We search 11 crystals that contain copper for a mean nearest-neighbour distance of 2.737 Å within 0.020 Å, calculating each candidate separately with MACE-MPA-0 in MACE. The following table gives the known mean atomic mass for all candidates.

| candidate | structure | mean atomic mass (u) |
|---|---|---|
| CuAuSnBi | P3m1 | 147.05 |
| GaCuPtAs | P3m1 | 100.82 |
| GaCdCuO3 | P3m1 | 48.95 |
| CeCuAgGe2 | I-4m2 | 91.36 |
| AlNiCu2 | F-43m | 53.19 |
| TiCu | Pmma | 55.71 |
| CuAu2Pt3 | C2/m | 173.79 |
| ZnCu2GeSe2S2 | C2 | 60.90 |
| In4Ni3Cu3Ag2 | P3m1 | 86.81 |
| CoNi2Cu | Pmm2 | 59.97 |
| Co3Ni4Cu3 | P3m1 | 60.22 |

This trend holds for crystals that contain copper in earlier results: as the mean atomic mass gets higher, the mean nearest-neighbour distance mostly gets larger. It guides which candidate comes next. We start with TiCu, whose mean nearest-neighbour distance comes out as 2.667 Å. Too low, so we choose ZnCu2GeSe2S2, whose mean atomic mass is higher at 60.90 u. Its result is 2.338 Å. Contrary to the rule of thumb, ZnCu2GeSe2S2 moves the result away from the target, so the mean atomic mass does not tell the whole story. Since the value is too low, we move to a higher mean atomic mass and calculate CuAuSnBi (147.05 u), which yields 2.734 Å. This is the crystal the search looks for, so the search stops.